The density of states near the Fermi level of crystals that contain niobium and the search for a target value

A density of states near the Fermi level of 0.70 states/eV per atom is wanted, within 0.02 states/eV per atom. The candidates are 10 crystals that contain niobium. Each is calculated in turn, with AM05 in VASP 6.6.1. Before these calculations, the structures had been relaxed with r2SCAN.

The candidates are listed below, with their known mean atomic mass.

```
candidate   structure  mean atomic mass (u)
TaNbN2           P3m1                 75.47
ZrTaNb2N4       P-6m2                 64.25
TaNbCo2Ru2       Imm2                 98.98
TaNbCN           P3m1                 74.97
NbAlC             R3m                 43.97
NaLaNb2O6      P4/mmm                 44.37
KSrNbPO6        F-43m                 34.66
Nb3Au2         I4/mmm                134.53
NbW              Cmmm                138.37
YNbCoAu          Amm2                109.43
```

Earlier results are available for crystals that contain niobium. They show that those with a higher mean atomic mass mostly have a higher density of states near the Fermi level, and the candidates are chosen accordingly.

1. The first candidate is ZrTaNb2N4. Its density of states near the Fermi level comes out as 0.22 states/eV per atom.
2. The value is too low. The next candidate, YNbCoAu, has a higher mean atomic mass (109.43 u). For it, 0.55 states/eV per atom is obtained.
3. The target is placed at a mean atomic mass of about 129.97 u by a straight line. The nearest candidate left is Nb3Au2, with 134.53 u. It gives 0.69 states/eV per atom.

The crystal sought has therefore been found.